For Al2O3 (R-3c), the aim is a band gap of 7.453 eV, within 0.030 eV, by adjusting the strain along [1-100] under uniaxial stress. Each run is calculated with HSE06@PBE in GPAW. Before these calculations, the structures were relaxed with PBEsol. No settings other than 0, +1.5, +3 and +4.5 % were accessible to the calculations.

The first run, at 0 %, gives 7.978 eV. The value from the first run, made at an extreme setting, exceeds the target. With the search thus confined to one side, +3 % follows and gives 7.620 eV. A linear estimate from the last two runs puts the target near +4.4 %. The closest setting available is +4.5 %, which gives 7.433 eV. This lies within the tolerance, and the search ends after three runs.